For InAs (zinc blende) we are looking for the biaxial strain in the (110) plane that gives a volume per atom of 30.213 Å³, with a tolerance of 0.080 Å³. The calculations use PBE in VASP 6.6.1. Keep in mind that runs are possible only at 0, +1, +2 and +3 %, and at no other setting.

We begin at 0 %, which gives 29.649 Å³. The value so far is too low. We know that stretching a crystal usually gives it more volume, so the next setting should be on the side this points to. That is +2 %, and it gives 30.460 Å³. A straight line through the two most recent points crosses the target at about +1.4 %. Running at the nearest setting, +1 %, gives 30.040 Å³. The target lies between the results for +1 % and +2 %, which are neighbouring settings, but neither result is within the tolerance. The closest is +1 %, with 30.040 Å³. A straight line between the two results reaches 30.213 Å³ at about +1.4 %.